The task is to find, among 13 crystals that contain lithium, a crystal with a transverse speed of sound of 2.52 km/s, within 0.05 km/s. Candidates are calculated one at a time with PBE in GPAW 26.7.0. The candidates and their known mean atomic mass are as follows.

```
candidate       structure  mean atomic mass (u)
Li6BiAs            P4/mmm                  40.7
LiGaS2              I-42d                  35.2
LiMg2Ag           Heusler                  40.9
Li3Cu          Cu3Au type                  21.1
LiGaSeS              P3m1                  46.9
Li3Bi            P6_3/mmc                  57.4
Li2BrCl            P4/mmm                  32.3
LiMgBi       half-Heusler                  80.1
Li2LaAl           Heusler                  44.9
LiMg2Ga           Heusler                  31.3
Li2AlBS4              I-4                  22.5
Li2TlPb           Heusler                 106.4
Li4Zn3CdAs4         P-43m                  53.0
```

In earlier results for crystals that contain lithium, the transverse speed of sound is mostly lower when the mean atomic mass is higher. This relation is used to select the next candidate.

The calculation for LiMg2Ga, chosen first, gives a transverse speed of sound of 2.70 km/s. The result is too high. The next candidate, Li6BiAs, has a higher mean atomic mass (40.7 u) and gives 2.55 km/s. This crystal therefore meets the criterion, and the search stops after two runs.